The question for this entry: which of 13 silicon vacancies in crystals that contain germanium has a defect formation energy of 3.176 eV, within 0.400 eV? We calculate the defect formation energy with r2SCAN in the unnamed code, one candidate at a time.

The table below lists the outward shift of the neighbours of each candidate, taken from earlier calculations.

| candidate | crystal structure | defect | mean outward shift of neighbours (Å) |
|---|---|---|---|
| Ti8Si7Ge | Pmmm | Si vacancy (site 2 of 5), cell of 31 atoms | −0.025 |
| Si4GeSnC4 | I-4 | Si vacancy, cell of 39 atoms | 0.033 |
| W3Si5Ge | Fmm2 | Si vacancy (next to 1 Ge, 4 Si and 5 W), cell of 26 atoms | −0.004 |
| SnGeSiC | Pm | Si vacancy (next to 4 Ge), cell of 23 atoms | −0.498 |
| Si2GeN4 | P1 | Si vacancy (site 8 of 8), cell of 27 atoms | 0.097 |
| Ti8Si5Ge3 | P2/m | Si vacancy (site 4 of 4), cell of 31 atoms | −0.016 |
| Si15Ge | Cm | Si vacancy (site 8 of 15), cell of 47 atoms | −0.152 |
| Pd5PtSi2Ge | Pm | Si vacancy (next to 8 Pd and 1 Pt), cell of 26 atoms | 0.050 |
| Si5GeSnC | Cm | Si vacancy (site 4 of 5), cell of 31 atoms | −0.493 |
| SiGe5Sn2 | R3m | Si vacancy, cell of 31 atoms | −0.470 |
| SiGeO4 | C2 | Si vacancy, cell of 35 atoms | −0.143 |
| Ta2W3Si5Ge5 | Cm | Si vacancy (next to 1 Ge, 4 Si, 4 Ta and 1 W), cell of 44 atoms | 0.011 |
| Si2Ge3Sn | P3m1 | Si vacancy (site 2 of 4), cell of 47 atoms | −0.569 |

A useful guide for silicon vacancies in crystals that contain germanium: in earlier results, a larger outward shift of the neighbours mostly came with a higher defect formation energy. We choose candidates with this in mind.

We start with the Si vacancy in SnGeSiC, which gives 0.638 eV. Too low. The next candidate is the Si vacancy in Si5GeSnC, with a larger outward shift of the neighbours of −0.493 Å, and it gives 0.682 eV. The result is below the target. We move to a larger outward shift of the neighbours and pick the Si vacancy in SiGe5Sn2 (−0.470 Å), which gives 1.756 eV. To bring the value up we choose a larger outward shift of the neighbours: the Si vacancy in Si15Ge has −0.152 Å and gives 3.181 eV. That is close enough to 3.176 eV, and this crystal is the one we were after.